This section finds the pressure at which ZnO (zinc blende) has a mean nearest-neighbour distance of 1.9678 Å, within 0.0010 Å. The runs use PBEsol in Quantum ESPRESSO 7.5. Values can be obtained at 0, 1.5, 3 and 6 GPa, but not in between.

Starting at 0 GPa, the value is 1.9705 Å. So far the value is too high. It is known that pressure usually brings the atoms closer together. The search therefore moves to 3 GPa, which gives 1.9578 Å.

The target lies between the results at 0 GPa and 3 GPa. So the next run is at 1.5 GPa, between the two. It gives 1.9641 Å. No setting meets the target of 1.9678 Å. It lies between the results for 0 GPa and 1.5 GPa, which are neighbours. Both miss the tolerance. The nearest result is 1.9705 Å, from 0 GPa. Linear interpolation puts the target at about 0.6 GPa.